Problem: find one of 8 crystals of four elements with a minimum direct gap of 2.969 eV, allowing 0.090 eV. Calculations use rMS-RPBEl in VASP 6.6.1, one candidate at a time. For each candidate, the mean nearest-neighbour distance from earlier calculations is:

| candidate | structure | mean nearest-neighbour distance (Å) |
|---|---|---|
| Ba2BiPO6 | Fm-3m | 2.05 |
| Ba2BiAsO6 | Fm-3m | 2.16 |
| AlGa4P4N | R3m | 2.24 |
| TaAlPb2O6 | P4/mmm | 2.10 |
| Mg2HfGeSe6 | R3 | 2.63 |
| Sc3AgAs2Se2 | P-4m2 | 2.64 |
| Ba2BiSbO6 | R-3 | 2.21 |
| Al3AgAs2Se2 | P-4m2 | 2.48 |

The choice is guided by a trend seen in earlier results for crystals of four elements: a larger mean nearest-neighbour distance mostly comes with a smaller minimum direct gap.

We begin with Ba2BiAsO6 and obtain 2.384 eV. The result falls short of the target. We therefore choose Ba2BiPO6, whose mean nearest-neighbour distance is smaller (2.05 Å), and obtain 2.917 eV. Since this agrees with the target 2.969 eV, the crystal sought has been found.